The aim of this series of runs is to find the biaxial strain in the plane normal to [001] at which the pressure of PtSe2 (CdI2 type) reaches 3.4 GPa, within 0.2 GPa. Each run is a PBE+D3(BJ) calculation in the unnamed code. Runs can be carried out at -3, -2.5, -2, -1.5, -1, -0.5, +0.5, +1, +1.5, +2, +2.5 and +3 % and at no other settings.

At −2 %, the starting point, the calculation yields 2.6 GPa. The result up to here was too low. Given that stretching a crystal lowers the pressure in it, the appropriate next setting was −3 %, and it gave 3.9 GPa.

Drawing a straight line through the two most recent results puts the target at about −2.62 %. The closest setting that can be used is −2.5 %, which gives 3.3 GPa. That result lies close enough to the target of 3.4 GPa, and no further runs were needed.